# Finding the strain along [001] under uniaxial stress that gives RbNaS (P4/nmm) a set uniaxial stress

The task was to find the strain along [001] under uniaxial stress that brought the uniaxial stress of RbNaS (P4/nmm) to 0.188 GPa, within 0.020 GPa. Calculations were done with PET-MAD-S 1.6 in UPET. The available runs covered -1, -0.5, +0.5 and +1 % and no other settings.

We started at +0.5 %, which gave 0.117 GPa. So far the value had been too low. As more stretching needs more tensile stress, the search continued at +1 %, where the result was 0.234 GPa. No available setting reached the target of 0.188 GPa within the tolerance. It lay between the results for the neighbouring settings +0.5 % and +1 %, of which +1 % was closer at 0.234 GPa. Drawing a straight line between the two gave about +0.80 %.